## Search among crystals of space group R-3m for a wanted Young's modulus

One candidate at a time, the Young's modulus is calculated with PET-OMAD-S in UPET until one of 11 crystals of space group R-3m gives 120.89 GPa within 10.00 GPa. Earlier calculations give the following volume per atom for the candidates.

```
candidate,volume per atom (Å³)
K4PCl,37.45
Ba2AsCl,35.43
CsBiSe2,33.04
NaTlO2,13.53
Co4CuPt3O8,9.93
NaLaS2,25.00
Sc4GaN5,10.78
CsScSe2,28.03
VMoC2,9.46
CsInS2,26.17
Ca4Ag2PbBi,26.56
```

Earlier results for crystals of space group R-3m show that a larger volume per atom mostly goes with a lower Young's modulus. This guides the choice of the next candidate.

1. First run on CsInS2: 54.38 GPa.
2. A smaller volume per atom should raise the result. Candidate NaLaS2 (25.00 Å³) gives 54.55 GPa.
3. Since the value is below the target, NaTlO2 follows, with its smaller volume per atom of 13.53 Å³. It gives 100.21 GPa.
4. Being below the target, this result points to a crystal with a smaller volume per atom. Sc4GaN5, whose volume per atom is 10.78 Å³, gives 298.82 GPa.

End of search, four runs in total. By the results and the rule used to choose candidates, the volume per atom sought lies between 10.78 Å³ and 13.53 Å³. No untried candidate has a volume per atom in this window. Closest: NaTlO2, with 100.21 GPa.